## Biaxial strain in the (001) plane and the mean nearest-neighbour distance of Sr2TiNbO6 (P4/mmm)

The task is to find the biaxial strain in the (001) plane at which Sr2TiNbO6 (P4/mmm) has a mean nearest-neighbour distance of 2.146 Å, to within 0.002 Å. Calculations with PBE, run in CP2K, are used for this. The admissible settings are -3, -2, -1 and 0 %, and no values between them are computed.

The first run, at 0 %, gives 2.154 Å. The value so far is too high. Since stretching a crystal usually moves its atoms apart, the next setting is -2 %, which gives 2.134 Å.

A linear estimate gives about -0.8 %. The next run uses the nearest available setting, -1 %, and yields 2.145 Å. The target is reached within the tolerance after three runs, and the search ends here.